The goal is a density of 18.44 g/cm³ for TaW (Cmmm), within 0.01 g/cm³. We vary the strain along [001] under uniaxial stress and calculate with PBEsol in CP2K. Calculations are available only at -2.25, -1.5, -0.75 and 0 %.

Run one uses -1.5 % and gives 18.41 g/cm³. So far the value is too low. The next setting is -2.25 %, chosen because stretching a crystal usually lowers its density. It gives 18.44 g/cm³. The target is reached within the tolerance. In total, two runs were made.